Target: an electron affinity of 1.574 eV, with a tolerance of 0.100 eV. Candidates: 11 single layers. Each is calculated in turn with r2SCAN+D3(BJ) in GPAW. Structural relaxation was done beforehand, with PBEsol.

The table below lists the band gap for each candidate, taken from earlier calculations.

```json
[
  {"candidate": "SnO", "band gap (eV)": 2.9},
  {"candidate": "Mg3Br4Cl2", "band gap (eV)": 6.2},
  {"candidate": "GaInSeS", "band gap (eV)": 1.9},
  {"candidate": "MgBr2", "band gap (eV)": 5.8},
  {"candidate": "Mg3BrCl5", "band gap (eV)": 6.7},
  {"candidate": "PbO", "band gap (eV)": 2.8},
  {"candidate": "Sb2Se3", "band gap (eV)": 0.8},
  {"candidate": "Mg3Br5Cl", "band gap (eV)": 5.9},
  {"candidate": "MgCl2", "band gap (eV)": 7.1},
  {"candidate": "AgCl", "band gap (eV)": 2.3},
  {"candidate": "AgI", "band gap (eV)": 2.5}
]
```

The choice is guided by earlier results for single layers, where a larger band gap mostly went along with a smaller electron affinity.

1. The first candidate is Sb2Se3, with an electron affinity of 4.749 eV.
2. The value is above the target. A larger band gap is therefore sought, and Mg3Br4Cl2 (6.2 eV) is calculated next, giving 1.778 eV.
3. From the last two results, a linear estimate places the target at a band gap of about 6.6 eV. Among the candidates left, Mg3BrCl5 with 6.7 eV is nearest. It gives 1.586 eV.

The value is within the tolerance, so the search ends with this crystal after three runs.